### Finding a match for a specified Debye temperature among crystals that contain potassium

We searched among 12 crystals that contain potassium for one with a Debye temperature of 299.10 K, within 7.00 K, calculating the Debye temperature with PBEsol in VASP for one candidate at a time. For each candidate, the volume per atom obtained in earlier calculations is given in the table below.

```
candidate,structure,volume per atom (Å³)
KAg3Cl4,Pm-3m,22.12
K2PtI3Br,Amm2,38.79
RbKCd2F6,Fm-3m,17.15
K2Mg2SbAs,Imma,29.02
KSn2AsBr2,P-6m2,30.09
K2ZnH4,I4/mmm,13.99
KAgO,I4/mmm,21.62
KHgS,C2/m,27.52
KSnP,P6_3mc,28.84
RbK2TaO8,I-4,15.47
K4Mg4SbAs3,I4mm,27.72
KTlBr2,P-3m1,35.39
```

For crystals that contain potassium, a larger volume per atom has mostly been found alongside a lower Debye temperature in earlier results, which informed the order in which candidates were examined.

We began with K2ZnH4, for which the calculation yields 365.49 K. The value exceeds the target, and we therefore selected KAg3Cl4, whose volume per atom of 22.12 Å³ is larger. Its calculation gives 179.61 K. A straight line through the last two results puts the target at a volume per atom of about 16.89 Å³. Of the candidates left, RbKCd2F6 comes nearest, with 17.15 Å³. It gives 295.63 K. This crystal is therefore the one sought, and the search ended after three runs.